Screening crystals of space group I4/mcm by elastic constant C11

Which crystal, of 12 crystals of space group I4/mcm, reaches an elastic constant C11 of 38 GPa, within 6 GPa? Candidates are calculated singly with MACE-MPA-0 in MACE.

The table lists the mean nearest-neighbour distance of each candidate, taken from earlier calculations.

<table>
<tr><th>candidate</th><th>mean nearest-neighbour distance (Å)</th></tr>
<tr><td>Ba3GaO5</td><td>2.2635</td></tr>
<tr><td>Th2InH4</td><td>2.2607</td></tr>
<tr><td>Th2AlH4</td><td>2.2351</td></tr>
<tr><td>Nb2Ni</td><td>2.5927</td></tr>
<tr><td>Ba2Mg</td><td>3.8032</td></tr>
<tr><td>Th2GaH4</td><td>2.2497</td></tr>
<tr><td>Ca3TiO5</td><td>2.0881</td></tr>
<tr><td>In2Ni</td><td>2.7364</td></tr>
<tr><td>Ga2Ge</td><td>2.7157</td></tr>
<tr><td>CsInS2</td><td>2.7864</td></tr>
<tr><td>RbInS2</td><td>2.7574</td></tr>
<tr><td>InTlTe2</td><td>3.0630</td></tr>
</table>

The choice is guided by earlier results for crystals of space group I4/mcm: where the mean nearest-neighbour distance is larger, the elastic constant C11 is mostly lower.

For Th2GaH4, the first candidate, the elastic constant C11 comes out as 167 GPa.

Too high. Next comes InTlTe2, with a larger mean nearest-neighbour distance of 3.0630 Å. Result: 28 GPa.

Since the value is too low, RbInS2 is tried next for its smaller mean nearest-neighbour distance of 2.7574 Å. It gives 38 GPa.

This crystal meets the target of 38 GPa, and the search ends after three runs.